Searching crystals that contain titanium for a wanted transverse speed of sound

Which of 11 crystals that contain titanium has a transverse speed of sound of 2.07 km/s, within 0.10 km/s? The transverse speed of sound was calculated with PBEsol in VASP, one candidate at a time. The mean atomic mass of every candidate is already known and is listed below.

```
candidate      structure  mean atomic mass (u)
TiNbN2            P4/mmm                    42
Ba2TiNbO6          Fm-3m                    51
Ti3Al2Mo           P-3m1                    49
TiNi2        cubic Laves                    55
ZrTiCN            P4/mmm                    41
TiAl2Ag           P4/mmm                    52
TiTaCu            P4/nmm                    97
TiPdSi2             Pmmm                    53
Ti2TaC2N           P-3m1                    52
Ti4Pt4SnPb3        P-43m                   143
TiAlRuW            F-43m                    90
```

Within crystals that contain titanium, the mean atomic mass and the transverse speed of sound have mostly moved in opposite directions in earlier results: a higher mean atomic mass, a lower transverse speed of sound. That helps decide where to look.

The search begins with Ti2TaC2N, which gives 4.97 km/s. Too high, so we looked for a higher mean atomic mass. The choice is Ti4Pt4SnPb3, whose mean atomic mass is 143 u, and the result is 2.05 km/s. With 2.05 km/s, Ti4Pt4SnPb3 lies within tolerance, so the search ends after two runs.